# Setting the uniaxial stress of MgGeN2 (R-3m) by varying the strain along [11-20] under uniaxial stress

Using PBEsol in VASP, we search for the strain along [11-20] under uniaxial stress at which the uniaxial stress of MgGeN2 (R-3m) equals -2.2 GPa, give or take 0.4 GPa. Calculations are available only at -1, -0.5, +0.5 and +1 %, so the answer has to be one of these settings.

The first run, at +1 %, gives 3.8 GPa. The value so far is too high. Since more stretching needs more tensile stress, the next setting to try is +0.5 %, which gives 1.9 GPa. The linear estimate from the last two runs is about -0.58 %. The nearest setting we can use is -0.5 %, giving -2.1 GPa. The result is therefore acceptable and no further runs are needed.